Among 13 crystals that contain silicon, one was sought with a volume per atom of 21.432 Å³, within 0.800 Å³. The RPBE calculations, run in GPAW, took one candidate at a time.

The known mean atomic mass of the candidates is shown in the following table.

| candidate | structure | mean atomic mass (u) |
|---|---|---|
| NiIrSi2 | P4mm | 76.77 |
| Si3Ge | P-4m2 | 39.22 |
| Si2GeSnO8 | Cmm2 | 31.29 |
| SiC | WC type | 20.05 |
| SiC | P3m1 | 20.05 |
| LiSi2 | CdI2 type | 21.04 |
| Si3Ge5 | P-43m | 55.93 |
| HfSiO4 | F-43m | 45.10 |
| Si2GeSn3 | Imm2 | 80.82 |
| Ru4Si3Sn | R3 | 75.91 |
| RuSi2 | fluorite | 52.41 |
| SrSi2 | CdI2 type | 47.93 |
| Si3Sn5 | P-43m | 84.73 |

For crystals that contain silicon, earlier results suggested that a higher mean atomic mass usually meant a larger volume per atom, so the search followed that lead.

First came Si3Sn5, and its volume per atom turned out to be 30.759 Å³. Since the value was above the target, Si3Ge5 was tried next, with a lower mean atomic mass of 55.93 u. The result was 23.023 Å³. Fitting a straight line to the two latest results gave a mean atomic mass of about 50.01 u. The nearest remaining candidate, SrSi2 with 47.93 u, yielded 24.485 Å³. SrSi2 went against the rule of thumb and moved the result away from the target. Other factors besides the mean atomic mass were at work, and the search continued. With the result too high, the next pick was Si2GeSnO8, whose mean atomic mass was lower at 31.29 u. It gave 9.774 Å³. A linear estimate from the last two results pointed to a mean atomic mass of roughly 44.48 u. The closest candidate left was HfSiO4 (45.10 u), which gave 24.162 Å³. Joining the last two results with a straight line suggested a mean atomic mass near 42.48 u. Si3Ge, at 39.22 u, was the nearest remaining choice and gave 21.684 Å³. This was the crystal in question, since its value lay within the tolerance of the target.